## Search among crystals of space group Cmc2_1 that contain phosphorus for a wanted band gap

The search covers 10 crystals of space group Cmc2_1 that contain phosphorus. Sought: a band gap of 2.06 eV within 0.10 eV, calculated with r2SCAN in the unnamed code, one candidate per run. Known in advance for all candidates: the mean atomic mass.

| candidate | mean atomic mass (u) |
|---|---|
| Zn2PN3 | 34 |
| Ga2BP3 | 41 |
| Al2GaP3 | 36 |
| Ga3As2P | 65 |
| MoP2 | 53 |
| Al3As2P | 44 |
| Ga3P2N | 48 |
| Ag5PS4 | 70 |
| Mg2PN3 | 20 |
| In3As2P | 88 |

The choice of candidate relies on earlier results for crystals of space group Cmc2_1 that contain phosphorus, in which a higher mean atomic mass mostly came with a smaller band gap. Run 1: Mg2PN3. Result 4.30 eV. Since the value is above the target, MoP2 follows, with its higher mean atomic mass of 53 u. It gives 0.00 eV. Straight-line estimate: mean atomic mass 37 u. Next: Al2GaP3, at 36 u. Result 2.01 eV. This crystal is the one sought. Search complete.